**Target transverse speed of sound within crystals that contain manganese**

Which of these 13 crystals that contain manganese has a transverse speed of sound of 5.101 km/s, give or take 0.070 km/s? We work through them one by one with MACE-MPA-0 runs in MACE 0.3.16. For guidance, the mean atomic mass of each candidate, already known:

| candidate | mean atomic mass (u) |
|---|---|
| VMnAlB2 (C2/m) | 30.90 |
| Mn2GaTlNi4 (R-3m) | 77.34 |
| V2MnSi (Heusler) | 46.23 |
| MnFe3 (P2/m) | 55.62 |
| SrMnSn2 (I4/mmm) | 94.99 |
| VMnN (I-4m2) | 39.96 |
| Mn2TeS (P-6m2) | 67.38 |
| ZrMnF6 (Fm-3m) | 32.52 |
| MnPtGe (P4_2/mmc) | 107.55 |
| MnFePd (I4mm) | 72.40 |
| MnZnSeS (Cm) | 57.84 |
| MnCoRh6 (P-6m2) | 91.42 |
| MnCo3Ge3Pb (R3) | 82.10 |

The choice is guided by earlier results for crystals that contain manganese, where a higher mean atomic mass mostly came with a lower transverse speed of sound. V2MnSi goes first and gives 1.786 km/s. Below target. Next is VMnAlB2, with a lower mean atomic mass (30.90 u). Result: 5.085 km/s. This is the crystal we were looking for, found after two runs.